Searching crystals that contain aluminium for a target maximum zone-centre phonon frequency without LO shift

Below, 10 crystals that contain aluminium are examined one at a time until one has a maximum zone-centre phonon frequency without LO shift within 10.0 cm⁻¹ of 420.2 cm⁻¹. Each maximum zone-centre phonon frequency without LO shift is calculated with PET-MAD-S 1.6 in UPET. For each candidate, the bulk modulus from earlier calculations is as follows.

| candidate | structure | bulk modulus (GPa) |
|---|---|---|
| Al2Sn | CdI2 type | 63.30 |
| AlRuWC | P-6m2 | 243.11 |
| Ti2AlCu | P2_1/m | 108.67 |
| AlGa3Bi4 | P-43m | 41.04 |
| AlGa2AsP2 | Imm2 | 73.48 |
| Y3Al2InN6 | Cm | 121.11 |
| Al2GaAs3 | P3m1 | 67.13 |
| Sc2Nb2Al3 | P6/mmm | 104.00 |
| AlInSbAs | R3m | 52.24 |
| AlGa3Sb2P2 | P3m1 | 62.89 |

In earlier results for crystals that contain aluminium, the maximum zone-centre phonon frequency without LO shift was mostly higher when the bulk modulus was higher. The next candidate is chosen with this in mind.

For the first candidate, Al2Sn, the maximum zone-centre phonon frequency without LO shift comes out as 295.2 cm⁻¹. Too low. Moving to a higher bulk modulus, the search takes Sc2Nb2Al3, at 104.00 GPa, which returns 436.1 cm⁻¹. Since the result exceeds the target, the next choice is AlGa2AsP2, whose bulk modulus of 73.48 GPa is lower. It yields 420.0 cm⁻¹. The search therefore ends with this crystal.